This section finds the biaxial strain in the (100) plane at which Fe3Co2Ni (P4/mmm) has a density of 8.132 g/cm³, within 0.005 g/cm³. The runs use MACE-MPA-0 in MACE. Values can be obtained at -1, -0.5, 0, +0.5 and +1 %, but not in between.

The first run, at -0.5 %, gives 8.158 g/cm³. The result so far is too high. Since stretching a crystal usually lowers its density, the next setting is 0 %. It gives 8.133 g/cm³. This lies close enough to the target of 8.132 g/cm³. The search stops after two runs.